The minimum direct gap across crystals of space group R-3m: finding a match to a target

The task is to find, among 9 crystals of space group R-3m, a crystal whose minimum direct gap is 1.2 eV to within 0.1 eV. Candidates are computed one by one with LDA+U in VASP 6.6.1. We take the structures as relaxed with r2SCAN, a separate method from the one behind the tabulated values. We already have the mean atomic mass for all candidates. These values are listed here.

| candidate | mean atomic mass (u) |
|---|---|
| MgZnO2 | 30.42 |
| CaZnO2 | 34.36 |
| TaCuN2 | 68.13 |
| LiTaN2 | 53.98 |
| NaTaN2 | 57.99 |
| ZrHfO4 | 55.62 |
| HfSiO4 | 45.10 |
| HfTiO4 | 48.39 |
| TaAgN2 | 79.21 |

Among crystals of space group R-3m, a higher mean atomic mass has mostly gone together with a smaller minimum direct gap in earlier results, and we use this to choose.

Our first choice is LiTaN2. Its minimum direct gap is 1.8 eV. The result lies above the target. We therefore move to TaCuN2, with a higher mean atomic mass of 68.13 u, and obtain 1.2 eV. This result is within the tolerance of the target value, so the search stops, having needed two runs.